## Search among crystals of four elements for a target minimum direct gap

Which of 14 crystals of four elements has a minimum direct gap of 1.0 eV, within 0.2 eV? Candidates are run in turn with rSCAN in VASP 6.6.1.

Earlier calculations give the following values of formation energy for the candidates.

```
candidate           formation energy (eV/atom)
HfTiPb2O6 (R3m)                        −2.7423
AlInSbAs (P3m1)                        −0.3456
ZrSnPb2O6 (Fm-3m)                      −2.1803
NbPbNO2 (P4/mmm)                       −1.6512
Na2NbVO6 (Fm-3m)                       −2.4901
HfTiPb2O6 (Pmm2)                       −2.7445
Nb2SnPb3O9 (Pm)                        −2.0939
BaSrHf2O6 (Fm-3m)                      −3.7417
Rb2NbSbO6 (Fm-3m)                      −2.1676
CaTi2PbO6 (P4/mmm)                     −3.0035
Li2MgC2O6 (R-3)                        −2.1422
AlGaAg2O4 (C2/m)                       −1.7421
ScGaIn2N4 (Pm)                         −0.6626
Al4SbAsP2 (P-42m)                      −0.5532
```

Guiding rule, from earlier results for crystals of four elements: the formation energy and the minimum direct gap mostly move in opposite directions, so a higher formation energy points to a smaller minimum direct gap. Starting with HfTiPb2O6 (Pmm2), the calculated minimum direct gap is 2.6 eV. This is too high, so a crystal with a higher formation energy is next: AlGaAg2O4, with −1.7421 eV/atom. It gives 1.7 eV. Linear estimate from the last two points: formation energy about −0.9625 eV/atom. The closest remaining candidate is ScGaIn2N4, at −0.6626 eV/atom, which yields 1.4 eV. The value exceeds the target. Next is AlInSbAs, which has a higher formation energy (−0.3456 eV/atom). Result: 0.3 eV. A straight line through the last two results puts the target at a formation energy of about −0.5473 eV/atom. Of the remaining candidates, Al4SbAsP2 (−0.5532 eV/atom) is nearest. It gives 0.9 eV. This is the crystal that was looked for, and the search ends.